The task is to find a crystal with a band gap of 1.557 eV, within 0.060 eV, among 10 crystals of space group Pm. Calculations run one by one with PBEsol in GPAW 26.7.0. Structures come from an earlier relaxation with PBE. Candidates and their known mean atomic mass:

```
candidate	mean atomic mass (u)
Si2Ge3SnN8	36.1
Fe3Rh3AsP2	68.1
Pt3IrSi4	111.2
AlGa6InN8	42.0
MgZnO2	30.4
Ga2Cd3Pt3	132.7
Si4GeSn2C5	40.2
Zn2Cd2SeS3	66.3
CaZn3O4	37.5
AlNi2Cu3	55.8
```

Earlier results for crystals of space group Pm show a trend. Those with a higher mean atomic mass mostly have a smaller band gap. This guides the choice of the next candidate.

1. CaZn3O4 is calculated first. It gives 1.200 eV.
2. Too low. So the next pick has a lower mean atomic mass. MgZnO2, with 30.4 u, gives 1.592 eV.

This is the crystal that was looked for. The search ends here.